Which of the crystals of space group I4mm has the wanted maximum zone-centre phonon frequency without LO shift?

Which of 8 crystals of space group I4mm has a maximum zone-centre phonon frequency without LO shift of 585 cm⁻¹, within 10 cm⁻¹? We calculate the maximum zone-centre phonon frequency without LO shift with PET-MAD-S 1.6 in UPET 0.3.1, one candidate at a time.

The table below gives the bulk modulus for each candidate, taken from earlier calculations.

| candidate | bulk modulus (GPa) |
|---|---|
| SrAgSi3 | 73 |
| AlGaInP3 | 81 |
| AlGaInAs3 | 71 |
| Zr2Nb3C2N3 | 236 |
| AlGaInN3 | 192 |
| ZrHf2C2N | 213 |
| AlGaInSb3 | 53 |
| Ba4BiSb | 25 |

For crystals of space group I4mm, earlier results suggest that the maximum zone-centre phonon frequency without LO shift is mostly higher where the bulk modulus is higher. We use this as a guide. Starting with AlGaInP3, we obtain 387 cm⁻¹. Because the last result is too low, the next choice is ZrHf2C2N, a crystal with a higher bulk modulus (213 GPa). It gives 579 cm⁻¹. This crystal meets the target within the tolerance, and no further candidates need to be checked.